The pressure is sought at which TiPbTeO2 (I4mm) has a mean nearest-neighbour distance of 2.23 Å (tolerance 0.01 Å). Runs are done with r2SCAN in the unnamed plane-wave code. Runs can only be made at the following settings: 0, 5, 10 and 20 GPa.

A first run at 5 GPa gives a value of 2.29 Å. Status: the value is too high. It is known that pressure usually brings the atoms closer together. Setting 20 GPa lies on the side this indicates, and its result is 2.23 Å. This is within tolerance of the target, and the search ends.